### On the thickness of a film with (11-20) faces required for a given electron affinity of GaBN2 (P3m1)

The question considered here is which thickness of a film with (11-20) faces gives GaBN2 (P3m1) an electron affinity of 3.17 eV, to within 0.03 eV. It is answered with PBEsol calculations carried out in VASP 6.6.1. The set of settings at which calculations were possible is limited to 4.3, 5.7, 7.2 and 8.6 Å.

Calculated at 8.6 Å, the value is 3.08 eV. A value that is too low at an extreme setting leaves only one direction open. Accordingly, 5.7 Å was examined next, and it gave 3.28 eV.

Between 5.7 Å and 8.6 Å the value passes through the target. A calculation at 7.2 Å, inside this range, gives 3.18 eV. Since this agrees with the target of 3.17 eV to within the tolerance, the search concludes after three runs.